Screening crystals that contain cadmium for a target band gap

The task is to find, among 11 crystals that contain cadmium, a crystal whose band gap is 3.1 eV within 0.1 eV. Each candidate is calculated in turn with PBEsol, using GPAW.

For each candidate the formation energy has been calculated before, and the values are listed in the table.

```
candidate          formation energy (eV/atom)
Cd2SeS (I-42d)                         -0.601
CdHg3Te4 (P-43m)                       -0.221
ZnCdO2 (R3m)                           -1.183
MgCd4HgSe3S3 (Cm)                      -0.649
HfCd2SnO6 (R3)                         -2.013
ZnCdC2O6 (R32)                         -1.445
Mg2ZnCdS2O2 (Pm)                       -1.450
Cd4Te3S (Pmm2)                         -0.424
CdNiSn8 (C222)                         -0.058
Nb2ZnCdO7 (C2)                         -2.183
ZnCdSeS (Pmm2)                         -0.655
```

Previous results for crystals that contain cadmium suggest that a higher formation energy generally accompanies a smaller band gap. The choice of candidate is guided by this. Take Mg2ZnCdS2O2 first. Its calculated band gap is 1.2 eV. The target has not been reached, and so the next choice is Nb2ZnCdO7, with a lower formation energy (-2.183 eV/atom). This gives 3.1 eV. This is the crystal we were looking for, so the search ends here.